The task is to find the biaxial strain in the (001) plane that brings the density of Si4GeSnN8 (Pm) to 4.213 g/cm³ within 0.010 g/cm³. I use PBE in VASP 6.6.1 for each run. Only the following settings can be computed: -1.5, 0, +1.5 and +3 %.

The first run, at +1.5 %, gives 4.061 g/cm³.

The result is too low. I know that stretching a crystal usually lowers its density, so the next setting is −1.5 %. It gives 4.211 g/cm³. With this I have met the target of 4.213 g/cm³ after two runs.